We want the pressure at which Zr3TiO8 (I4/mmm) has a band gap of 3.37 eV, to within 0.01 eV. To find it we run HSE06 in the unnamed plane-wave code at several settings. Before these calculations, all structures had been relaxed with r2SCAN. Calculations can be done at 0, 2, 4 and 6 GPa, and at no other setting.

A first calculation at 6 GPa yields 3.39 eV.
The first run sat at one end of the available range and came out too high, so only settings on one side remain. The next run uses 2 GPa and gives 3.34 eV.
From the last two runs, a straight line predicts the target at roughly 4.4 GPa. The nearest setting on offer is 4 GPa. It yields 3.37 eV.
This is close enough to the target of 3.37 eV, and the search stops after three runs.